We determine the biaxial strain in the (11-20) plane for which the strain normal to the plane of Ti (P6/mmm) equals -0.6 % within 0.1 %, and we do so by running LDA calculations in the unnamed code. Only the settings -1.6, -0.8, +0.8 and +1.6 % are open to us for calculations.

The search starts at -1.6 %, where the result is 1.4 %. The current value is too high, and a crystal that is stretched in a plane usually gets thinner across it. The next setting is therefore +0.8 %. It returns -0.6 %. Since the value is within the tolerance, the search ends.